**A screen of crystals that contain sulfur for a target density**

Our target is a density of 5.867 g/cm³, within 0.070 g/cm³, among 11 crystals that contain sulfur. Candidates are calculated one at a time with PBEsol in GPAW. The table below gives the mean atomic mass of each candidate, which is known beforehand.

```
candidate,structure,mean atomic mass (u)
Sn4Pb2Se3S3,P2/m,102
Sn2Pb2TeSe2S,P4/mmm,121
SnS,P4_2/mmc,75
CdSnTeS,P3m1,98
SnS,Cmcm,75
Ge4SeS3,Pm-3m,58
Zn2Cd2TeSe2S,P3m1,84
GeSnTeS,R3m,88
Fe2TeSeS2,Pm,64
ZnHgSnS4,I-4,73
CdTe4S,Pmn2_1,109
```

For crystals that contain sulfur, earlier results indicate that the density is mostly higher where the mean atomic mass is higher. We rely on this when choosing candidates. For Sn2Pb2TeSe2S, the first candidate, we obtain 7.202 g/cm³. To bring the result down, we pick a crystal with a lower mean atomic mass, namely GeSnTeS (88 u), and obtain 5.852 g/cm³. That result lies within the tolerance, which makes this crystal the one sought. The search took two runs in total.